## Finding the strain along [0001] under uniaxial stress that gives GaN (wurtzite) a chosen minimum direct gap

At what strain along [0001] under uniaxial stress does the minimum direct gap of GaN (wurtzite) come to 2.95 eV, give or take 0.01 eV? This search answers the question with G0W0@PBE calculations run in VASP. The structures were not relaxed with the method used for these calculations. They come from an earlier relaxation with PBEsol. Runs are available at 0, +0.8, +1.6 and +2.4 % and at no other settings.

The first run, at 0 %, gives 3.13 eV. With the first run at a limit of the range and its value too high, the remaining choices all lie on one side. The run at +0.8 % yields 3.05 eV. Fitting a straight line through the last two runs, we expect the target near +1.80 %. The closest setting available is +1.6 %, and there the result is 2.95 eV. With this result inside the tolerance, we stop after three runs.

Below is a summary of all runs described in this section, in the order in which they were carried out.

| strain (%) | minimum direct gap (eV) |
|---|---|
| 0 | 3.13 |
| 0.8 | 3.05 |
| 1.6 | 2.95 |